## Finding a wanted Young's modulus among crystals of space group Pm-3m

Among 10 crystals of space group Pm-3m, we look for a Young's modulus of 126.88 GPa, with a tolerance of 4.00 GPa. The Young's modulus is calculated with PBEsol in VASP 6.6.1, one crystal after another.

Earlier calculations give the mean nearest-neighbour distance for every candidate, as listed here.

| candidate | mean nearest-neighbour distance (Å) |
|---|---|
| K4H3Cl | 2.9481 |
| Ba3SrF8 | 2.5684 |
| Ca3PCl3 | 2.8129 |
| Sc3SnN | 2.3870 |
| K8TeSe3 | 3.3349 |
| CaPb3Se4 | 3.0291 |
| Sc3CdC | 2.4449 |
| CsK3I4 | 3.6137 |
| Ba4Te3Se | 3.4281 |
| Sr3PbS4 | 2.9777 |

Earlier results for crystals of space group Pm-3m show that those with a larger mean nearest-neighbour distance mostly have a lower Young's modulus. This guides the choice of candidates.

We start with K4H3Cl, which gives 26.05 GPa. The result is below the target. Next is Sc3SnN, with a smaller mean nearest-neighbour distance of 2.3870 Å, which gives 202.49 GPa. Linear estimation from the last two results points to a mean nearest-neighbour distance of about 2.6274 Å. Next is Ba3SrF8, closest at 2.5684 Å, giving 72.59 GPa. A straight line through the last two results puts the target at a mean nearest-neighbour distance of about 2.4926 Å. Of the crystals left, Sc3CdC comes nearest, at 2.4449 Å, and gives 128.44 GPa. This is the crystal we were after, which ends the search after four runs.